# Target minimum direct gap of GaP (zinc blende) and the corresponding biaxial strain in the (001) plane

The aim is to establish, by r2SCAN calculations in VASP 6.6.1, the biaxial strain in the (001) plane at which the minimum direct gap of GaP (zinc blende) equals 2.07 eV to within 0.03 eV. Only the settings -1.5, 0, +1.5 and +3 % are available for calculation.

The first run, at 0 %, gives 2.34 eV.

The value is above the target. With only one point the direction is unknown, so we tried +1.5 %, which gives 2.08 eV. This is within tolerance of the target, so the search ends after two runs.